Setting the band gap of MoSe2 (P6_3/mmc) by adjusting the biaxial strain in the (0001) plane

At what biaxial strain in the (0001) plane does MoSe2 (P6_3/mmc) get a band gap of 0.783 eV, within 0.005 eV? Calculations with LDA in CP2K 2026.2 answer that. Keep in mind that calculations could only be done for -2.25, -1.5, -0.75 and 0 %.

First try: 0 %, which gives 0.751 eV. With the first run at the end of the range already too low, the search could only move one way. Running -0.75 % gave 0.780 eV. With that, the target is met within tolerance and no further runs are needed.